At which share of In replaced by Al does the density of GaIn3N4 (Pm) reach 4.052 g/cm³, within 0.100 g/cm³? I answered this with PET-OMAD-S calculations in UPET. Runs are possible at 0, 33.3, 50, 83.3 and 100 % and at no other settings.

I began with 0 % and got 6.766 g/cm³.

Since the starting setting was already an extreme one and the result was too high, I could only move in one direction. The next run, with 50 %, gives 5.617 g/cm³.

I kept going the same way, to 100 %, and got 4.011 g/cm³.

This meets the target of 4.052 g/cm³ within the tolerance, and I stopped after three runs.

All runs mentioned so far, in the order I made them:

| share replaced (%) | density (g/cm³) |
|---|---|
| 0 | 6.766 |
| 50 | 5.617 |
| 100 | 4.011 |